Target: mean nearest-neighbour distance of InSb (Pmna) equal to 3.0579 Å ± 0.0020 Å, varying the strain along [001] under uniaxial stress. Method: r2SCAN, run in the unnamed plane-wave code. Runs can be performed at -3, -1.5, 0, +1.5 and +3 %, and at no other setting.

The first run, at -1.5 %, gives 3.0545 Å. Too low. With one point the direction is undetermined, so the next run is at 0 %: 3.0288 Å. The last step having gone the wrong way, the next run is placed on the other side, at -3 %, where the result is 3.0585 Å. The deviation from 3.0579 Å is within the tolerance. The search is complete after three runs.